## Target band gap of Al2O3 (corundum): search over the isotropic strain

We search for the isotropic strain that gives Al2O3 (corundum) a band gap of 5.0 eV within 0.1 eV. The band gap is calculated with PBE in the unnamed code. Only the settings 0, +0.75, +1.5, +2.25 and +3 % are available for calculation.

A first calculation at +1.5 % gives 5.3 eV. Too high a value results. A second run at 0 % is made to find the direction and gives 5.8 eV. A linear estimate from the last two runs places the target near +2.40 %. The run at +2.25 %, the nearest available setting, gives 5.0 eV. This result matches the target of 5.0 eV within the tolerance. The search ends here, after three runs.